We look among 16 crystals of four elements for one with an effective hole mass of 4.6 mₑ, within 0.1 mₑ. The effective hole mass is calculated with PBEsol in VASP, one candidate after another. The crystal structures used here had been relaxed beforehand with PBE. The following table gives the band gap for each candidate. All values come from earlier calculations.

<table>
<tr><th>candidate</th><th>band gap (eV)</th></tr>
<tr><td>Y2ZrCdO6 (P2_1/c)</td><td>1.91</td></tr>
<tr><td>Cs2Ge2Br3Cl3 (P-4m2)</td><td>0.80</td></tr>
<tr><td>AlInCdO4 (R3m)</td><td>0.88</td></tr>
<tr><td>Li2TiWO6 (R3)</td><td>2.86</td></tr>
<tr><td>Cs5AgSeS2 (Cm)</td><td>0.82</td></tr>
<tr><td>Na4WMoO8 (F-43m)</td><td>4.45</td></tr>
<tr><td>SiGeSn2O8 (C2/m)</td><td>1.05</td></tr>
<tr><td>GaInB2N4 (P3m1)</td><td>0.88</td></tr>
<tr><td>Zr3Hf3Ge2O16 (C2)</td><td>4.09</td></tr>
<tr><td>Cs2Au2IBr5 (Fmm2)</td><td>0.67</td></tr>
<tr><td>CsCdIF2 (Pmmm)</td><td>2.05</td></tr>
<tr><td>Ba7CaSn8O24 (Pm-3m)</td><td>0.42</td></tr>
<tr><td>MgZn5Pb2Te8 (P3m1)</td><td>0.82</td></tr>
<tr><td>Ba3PbS2O10 (Cm)</td><td>3.39</td></tr>
<tr><td>Li2NbVO6 (R-3)</td><td>1.27</td></tr>
<tr><td>Zn2GaIn3O8 (Cm)</td><td>0.71</td></tr>
</table>

The search is guided by a trend seen in earlier results for crystals of four elements, namely that those with a larger band gap mostly also have a larger effective hole mass. For MgZn5Pb2Te8, the first candidate, the calculation yields 0.5 mₑ. This is too low, so the next candidate should have a larger band gap. We take Na4WMoO8, with a band gap of 4.45 eV, and obtain 4.6 mₑ. With this value inside the tolerance, the search is complete after two runs, and this crystal is the one sought.